# Finding a crystal with the right maximum atomic spin moment among crystals that contain palladium

Here we search 11 crystals that contain palladium for one with a maximum atomic spin moment of 1.9 μB, with a tolerance of 0.1 μB. Each step is a PBEsol calculation in the unnamed code for a single candidate. Here is the density of states near the Fermi level for each candidate, as found in earlier calculations.

```
candidate   structure  DOS within 0.2 eV of the Fermi level (states/eV per atom)
FePd3      Cu3Au type                                                      0.903
Ni6PdPt          Pmm2                                                      1.818
FePdPt2        P4/mmm                                                      1.117
CrPd3Rh5         Imm2                                                      1.140
Co2NiPd          R-3m                                                      1.192
MnInPd2       Heusler                                                      0.472
Ni3Pd      Cu3Au type                                                      1.611
FeCo2Pd4         R-3m                                                      1.013
MnPd2Sb       Heusler                                                      0.431
MnFePdSi        F-43m                                                      0.415
CoNi2Pd2          R3m                                                      1.328
```

Earlier results for crystals that contain palladium show that those with a higher density of states near the Fermi level mostly have a smaller maximum atomic spin moment. We can use this to guide our choice.

Our first calculation is for FePd3, with a result of 3.3 μB. To bring the value down toward the target, we try CoNi2Pd2, with a higher density of states near the Fermi level of 1.328 states/eV per atom. The result is 1.9 μB. This lies within the tolerance, so the search ends with this crystal.